We determine the strain along [110] under uniaxial stress at which the Fermi velocity of TaAl2Ir (I-4m2) reaches 3.431 ×10⁵ m/s to within 0.009 ×10⁵ m/s, using PBEsol calculations performed with FLEUR. In the present work, only the settings -2.4, -1.2, 0, +1.2 and +2.4 % were accessible to calculation.

A first calculation is made at 0 %, giving 3.476 ×10⁵ m/s. The value lies above the target. To establish the direction of change, a second run at +1.2 % is made, giving 3.427 ×10⁵ m/s. The target is thus met at +1.2 %, where the value is 3.427 ×10⁵ m/s. In total, two runs were needed.